Looking for the biaxial strain in the (001) plane that puts the in-plane stress of NaF (rock salt) at 1.1 GPa to within 0.2 GPa, using PBEsol+D3(BJ) calculations in GPAW. The available settings are limited to -1.6, -0.8, +0.8 and +1.6 %, and the answer must be sought among these.

The first run, at -0.8 %, gives -1.2 GPa.
With the value too low and knowing that more stretching needs more tensile stress, we step over to +0.8 %. That run gives 1.1 GPa.
This falls within the tolerance of the target, and the search ends after two runs.